Target: a density of 10.348 g/cm³, within 0.300 g/cm³. The candidates are 15 crystals that contain tantalum. Their density is calculated one by one with PBEsol in VASP.

Known values of the mean atomic mass for the candidates are these.

| candidate | structure | mean atomic mass (u) |
|---|---|---|
| Ta2Nb2V3N7 | C2/m | 57.0 |
| TaCoNiSi2 | I-4m2 | 70.9 |
| Li2TaAsO6 | R-3 | 36.6 |
| HfTaVC3 | P3m1 | 74.4 |
| Ta3B2C | Amm2 | 96.1 |
| TiTaWN3 | P-62c | 75.8 |
| TiTaC | P3m1 | 80.3 |
| Ta3W2C5 | R-3m | 97.1 |
| ZrTaV4 | F-43m | 79.3 |
| Ta2AlC | P6_3/mmc | 100.2 |
| Ta2Nb3VN6 | P3m1 | 64.6 |
| TaNbBi2O8 | P2 | 68.3 |
| TiTa | Pmm2 | 114.4 |
| YTaO4 | I4_1/amd | 55.6 |
| TaNb5AsP5 | Cm | 72.9 |

Earlier results for crystals that contain tantalum show a trend. Those with a higher mean atomic mass mostly have a higher density. This guides the choice. The rule applies only to crystals that contain tantalum.

The first candidate is TiTaWN3. Its density comes out at 11.919 g/cm³.

Too high. The next pick is Ta2Nb3VN6, whose mean atomic mass is lower, at 64.6 u. The result is 10.410 g/cm³.

The match is found. The search ends here, after two runs.